ZrO2 (fluorite): vary pressure until the lattice parameter a is 5.018 Å (tolerance 0.004 Å). Calculated with LDA using SIESTA 5.4.2. Runs are available only at 0, 3, 6, 9 and 12 GPa.

Start at 0 GPa. Result: 5.035 Å.

3 GPa was chosen next because pressure usually shortens the lattice parameters and the value so far is too high. It gives 5.016 Å.

This is within the tolerance around the target of 5.018 Å, so the search ends here after two runs.

By interpolation, 5.018 Å falls at roughly 2.68 GPa.